**A target minimum direct gap among crystals that contain antimony**

This record follows a search through 8 crystals that contain antimony for a minimum direct gap of 4.9 eV, within 0.1 eV. Each candidate is calculated in turn with mBJ, using VASP 6.6.1. The crystal structures were relaxed beforehand with a different method, LDA.

For all candidates the mean atomic mass is already known. It is listed here.

| candidate | structure | mean atomic mass (u) |
|---|---|---|
| Li2TaSbO6 | R3 | 41.26 |
| InSb | wurtzite | 118.29 |
| AlSb | wurtzite | 74.37 |
| Al5SbAs2P2 | I-4m2 | 46.85 |
| In4SbAs2P | Pm | 95.23 |
| InPb2SbO6 | P4/mmm | 74.70 |
| WSb2O6 | Aea2 | 58.15 |
| Al2InSb3 | P3m1 | 89.01 |

In earlier results for crystals that contain antimony, the minimum direct gap was mostly smaller when the mean atomic mass was higher. The next candidate is chosen with this in mind.

1. First we calculate InPb2SbO6, which gives 2.8 eV.
2. Too low. Moving to a lower mean atomic mass, the search takes Li2TaSbO6, at 41.26 u, which returns 4.9 eV.

The result for Li2TaSbO6 is 4.9 eV, which meets the target of 4.9 eV after two runs.